Using VASP at the PBEsol level, we search for the share of Sb replaced by Bi at which the mean nearest-neighbour distance of In4SbAsP2 (P1) equals 2.593 Å within 0.001 Å. The available runs are restricted to settings of 0, 33.3, 66.7 and 100 %.

The first run, at 66.7 %, gives 2.600 Å. The first value is above the target, and a single point cannot show the trend. A run at 33.3 % therefore follows, giving 2.596 Å.

The straight line through the preceding two runs meets the target at roughly 8 %. At the nearest available setting, 0 %, the result is 2.593 Å. This value lies within the tolerance, and the search therefore ends after three runs.